The aim here is a volume per atom of 19.071 Å³ for ZnS (zinc blende), accurate to 0.008 Å³, and the setting to vary is the strain along [110] under uniaxial stress. All runs use r2SCAN+D3(BJ) in GPAW. The calculations are limited to a fixed set of settings, namely -1, -0.5, 0, +0.5 and +1 %, and no values in between are available.

At 0 %, the starting point, the result is 19.115 Å³. The value so far is too high. Since stretching a crystal usually gives it more volume, the next setting should lie on the side this indicates, and so we take -0.5 %, which gives 19.076 Å³. The result is close enough to the target of 19.071 Å³, and no further runs are needed.